For Li2InPd (F-43m), I look for the strain along [111] under uniaxial stress that brings the volume per atom to 16.53 Å³, with a tolerance of 0.02 Å³. Each run is a PBE calculation in VASP 6.6.1. I can only run the calculation at the following settings: -2, -1, 0, +1 and +2 %.

The first run, at 0 %, gives 16.45 Å³.

My result is too low at this point. Since stretching a crystal usually gives it more volume, the next setting should be +1 %. It gives 16.53 Å³. This is within the tolerance, so the search ends here.